# Picking one of the crystals of three elements by its formation energy

We search 9 crystals of three elements for a formation energy of -1.985 eV/atom. The tolerance is 0.100 eV/atom. Candidates are calculated one at a time with PBE+U in VASP. The following table lists the volume per atom of the candidates. All values come from earlier calculations.

<table>
<tr><th>candidate</th><th>volume per atom (Å³)</th></tr>
<tr><td>Gd2Mn3Ru (Ama2)</td><td>18.0</td></tr>
<tr><td>EuNi2Ge3 (I4/mmm)</td><td>17.7</td></tr>
<tr><td>Li4MnO4 (Cmcm)</td><td>9.9</td></tr>
<tr><td>Gd2Ge2Pb (P4/mbm)</td><td>24.9</td></tr>
<tr><td>ErFeO3 (Pnma)</td><td>11.3</td></tr>
<tr><td>GdPd4As6 (C2/c)</td><td>20.0</td></tr>
<tr><td>VAl2F9 (Cmcm)</td><td>13.8</td></tr>
<tr><td>LiMn5O8 (R3m)</td><td>11.2</td></tr>
<tr><td>RbGd2Si4 (Ima2)</td><td>25.5</td></tr>
</table>

For crystals of three elements, volume per atom and formation energy tend to rise together. A larger volume per atom mostly means a higher formation energy. This trend steers the search. We calculate Gd2Mn3Ru first. Its formation energy is -0.015 eV/atom. The result is too high. Li4MnO4 has a smaller volume per atom, namely 9.9 Å³. It comes out at -2.051 eV/atom. This is the crystal we wanted. No further candidates are needed.